The question is simple to state: what thickness of a film with (001) faces gives LuNi4P2 (P4_2/mnm) a mean nearest-neighbour distance of 2.28 Å, to within 0.01 Å? Calculations with MACE-MPA-0 in MACE 0.3.16 provide the answer. The settings at which I am able to carry out runs are 3.5, 5.3, 7.1 and 8.9 Å.

At 8.9 Å the calculation gives 2.32 Å.

At the extreme setting I started from, the result was too high. With just one direction left open, 5.3 Å is next, and it gives 2.30 Å.

The direction was right and the step too small. At 3.5 Å, further on, the value is 2.28 Å.

That meets the tolerance, and the search is complete.